Volume per atom of SiGe2Sn (P3m1) as a function of strain along [1-100] under uniaxial stress

At which strain along [1-100] under uniaxial stress does the volume per atom of SiGe2Sn (P3m1) come to 25.6 Å³, within 0.1 Å³? The question is addressed by calculations with PET-MAD-S 1.6, carried out in UPET. Runs can be carried out at 0, +1.2, +2.4 and +3.6 %, and at no other settings.

At 0 %, the initial calculation yields 25.1 Å³. It is known that stretching a crystal usually gives it more volume. With the current value too low, the search therefore continues at +1.2 %, where the result is 25.3 Å³. Further along in the same direction, at +3.6 %, the calculation gives 25.6 Å³, as the previous step was too short. Since the target of 25.6 Å³ is met within the tolerance, the search stops here.